Using WC calculations in FLEUR, one crystal at a time, we look among 8 crystals that contain titanium for a density of states near the Fermi level of 1.2 states/eV per atom, within 0.1 states/eV per atom. Before these calculations, the structures were relaxed with r2SCAN, a different method.

Each candidate is listed below together with its mean atomic mass, which is known beforehand.

\begin{tabular}{lrr}
\hline
candidate & structure & mean atomic mass (u) \\
\hline
Ti2W3 & Fmmm & 129 \\
TiNbAl6 & C2/m & 38 \\
TiTa2Si6 & C222 & 64 \\
TiNbAlC & P-6m2 & 45 \\
Ti3Pd2 & I4/mmm & 71 \\
Ti5Cu3 & P4/mmm & 54 \\
HfTiB4 & P6/mmm & 45 \\
Ti2CuAg & P3m1 & 67 \\
\hline
\end{tabular}

The search is guided by a trend seen in earlier results for crystals that contain titanium. In these, the ones with a higher mean atomic mass mostly have a higher density of states near the Fermi level as well.

We start with TiTa2Si6, for which the calculation gives 0.2 states/eV per atom.

That falls short, so we pick a candidate with a higher mean atomic mass, namely Ti3Pd2 (71 u), which yields 1.2 states/eV per atom.

The result meets the condition, so this is the crystal sought, found after two runs.